Among 10 crystals of space group P-6m2 that contain nitrogen, we look for one with a bulk modulus of 317.6 GPa, to within 8.0 GPa. Each candidate is calculated in turn, with MACE-MPA-0 in MACE 0.3.16.

Earlier calculations give us the formation energy of every candidate, listed below.

| candidate | formation energy (eV/atom) |
|---|---|
| ZrHf7N8 | -1.7726 |
| Zr2HfNbN4 | -1.5863 |
| Sc5Al3N8 | -1.5608 |
| VMo2N3 | -0.5871 |
| TiMo2N3 | -0.7615 |
| Ti2TaN3 | -1.3371 |
| Sc2GaN3 | -1.2982 |
| Nb2WCN2 | -0.5324 |
| Ta2NbN3 | -1.0982 |
| Zr2TaNbN4 | -1.4109 |

We can use a trend from earlier results. For crystals of space group P-6m2 that contain nitrogen, the bulk modulus is mostly higher where the formation energy is higher. We begin with Sc5Al3N8, which gives 169.8 GPa. The value is too low. Going to a higher formation energy, the next candidate is TiMo2N3 at -0.7615 eV/atom, giving 363.8 GPa. By a linear estimate, the target should sit at a formation energy near -0.9518 eV/atom. So we try Ta2NbN3, whose formation energy of -1.0982 eV/atom is closest, and obtain 402.9 GPa. Contrary to the tendency, the result for Ta2NbN3 moves away from the target. Other factors besides the formation energy matter, and we go on. Since the result is above the target, we pick Zr2TaNbN4, with a lower formation energy of -1.4109 eV/atom. Result: 301.1 GPa. A linear estimate from the last two results points to a formation energy of roughly -1.3602 eV/atom. The closest remaining candidate is Ti2TaN3, at -1.3371 eV/atom, which gives 314.6 GPa. Close enough to 317.6 GPa. This crystal is the one we were after.